Finding the biaxial strain in the (11-20) plane that gives NbB2 (P6/mmm) a chosen phonon-limited resistivity at 300 K

For NbB2 (P6/mmm), the aim is a phonon-limited resistivity at 300 K of 10.30 μΩ cm, within 0.10 μΩ cm. The biaxial strain in the (11-20) plane is varied, and each setting is calculated with PBEsol in the unnamed code. No settings other than -1, 0, +1 and +2 % can be run.

The search begins at 0 %, which yields 8.55 μΩ cm. The target lies above this value. A second run at -1 % is needed to see which way the value moves. It returns 7.81 μΩ cm.

A linear estimate from the last two results points to about +2.4 %. The closest setting that can be used is +2 %. It yields 10.23 μΩ cm. This result is within the tolerance. No further run is needed.